Picking out one of the crystals that contain bismuth by its formation energy

Which of 13 crystals that contain bismuth has a formation energy of -0.812 eV/atom, within 0.090 eV/atom? To find out, we calculate the formation energy with SevenNet-l3i5 in SevenNet 0.13.0, one candidate at a time. To guide the search, we can use the mean atomic mass of each candidate, which is already known and given in the table.

\begin{tabular}{lrr}
\hline
candidate & structure & mean atomic mass (u) \\
\hline
K2Pb3Bi & R-3m & 151.5 \\
ZnAlCu12Bi2 & P-6m2 & 79.6 \\
SnPbBi2O6 & P4/mmm & 84.0 \\
LaTi2BiO6 & R32 & 54.0 \\
Pd3Bi2Se2 & R-3m & 127.9 \\
KZr2BiO6 & P4/mmm & 52.7 \\
SrAg4Bi2 & R-3m & 133.9 \\
La4BiSb & Cmmm & 147.7 \\
TaNb3Ge4Bi2Sb2 & I4mm & 117.6 \\
Sr2Bi2BrClO4 & Amm2 & 77.3 \\
Sr2NbBiO6 & P4/mmm & 57.3 \\
CsBi2 & cubic Laves & 183.6 \\
TlBiSeS & P4/mmm & 131.1 \\
\hline
\end{tabular}

For crystals that contain bismuth, earlier results show that the mean atomic mass and the formation energy mostly rise together, so that a higher mean atomic mass goes with a higher formation energy. We used this trend to pick the next candidate. We start with TaNb3Ge4Bi2Sb2. Its formation energy is -0.201 eV/atom. The result is above the target. Following the rule of thumb, we turn to a lower mean atomic mass and try SnPbBi2O6 (84.0 u), which gives -0.754 eV/atom. So this is the crystal that was sought, and the search ends at this point.